## Tuning the in-plane stress of Zr4HfO10 (I4/m) by biaxial strain in the (001) plane

I now ask what biaxial strain in the (001) plane brings the in-plane stress of Zr4HfO10 (I4/m) to 4.75 GPa, allowing a tolerance of 0.90 GPa. To find out, I carried out a series of PET-OMat-S+D3(BJ) calculations in UPET. Calculations are available only at the following settings: -1.5, -0.75, +0.75 and +1.5 %.

The first run, at −0.75 %, gives −4.66 GPa. The search has so far produced a value that is too low. As more stretching needs more tensile stress, the setting to try next is +0.75 %. Its result is 4.34 GPa. This lies within the tolerance of the target, so I end the search here, after two runs.